## Selection among crystals of space group R3m by elastic constant C12

Calculations with PET-OMat-S+D3(BJ) in UPET are used to find, among 12 crystals of space group R3m, one with an elastic constant C12 of 44 GPa within 1 GPa. Each calculation treats a single candidate. Earlier calculations provide the formation energy for all candidates. These values are collected below.

<table>
<tr><th>candidate</th><th>formation energy (eV/atom)</th></tr>
<tr><td>Mg2PBr</td><td>−0.8015</td></tr>
<tr><td>AlGaSbAs</td><td>−0.1979</td></tr>
<tr><td>Al2Ga2InSb5</td><td>−0.0500</td></tr>
<tr><td>YAgTeSe</td><td>−1.0210</td></tr>
<tr><td>Mg2PCl</td><td>−0.9121</td></tr>
<tr><td>MgZnCd3Te5</td><td>−0.4391</td></tr>
<tr><td>MoSeS</td><td>−0.8446</td></tr>
<tr><td>Mg2PI</td><td>−0.6799</td></tr>
<tr><td>LuAgTeSe</td><td>−0.9659</td></tr>
<tr><td>InBiS3</td><td>−0.5643</td></tr>
<tr><td>Al2SbAs</td><td>−0.1967</td></tr>
<tr><td>CdPbTe2</td><td>−0.1398</td></tr>
</table>

Among crystals of space group R3m, a higher formation energy has mostly gone with a lower elastic constant C12 in earlier results, and the choice is made accordingly.

Starting with AlGaSbAs, one obtains 37 GPa. Being below the target, the result points to a crystal with a lower formation energy. For MgZnCd3Te5, with −0.4391 eV/atom, the calculation gives 32 GPa. Contrary to expectation, the calculation for MgZnCd3Te5 moves the result away from the target. The formation energy is therefore not decisive by itself. The search is continued. Since the value is too low, the search moves to a lower formation energy and takes MoSeS (−0.8446 eV/atom), which yields 50 GPa. Joining the two most recent results by a straight line indicates a formation energy of about −0.7094 eV/atom. Among those left, Mg2PI (−0.6799 eV/atom) lies nearest and gives 36 GPa. A linear estimate from the last two results puts the target near a formation energy of −0.7740 eV/atom. The closest remaining candidate is Mg2PBr, with −0.8015 eV/atom, which yields 43 GPa. This crystal is therefore the one sought, and the search ends.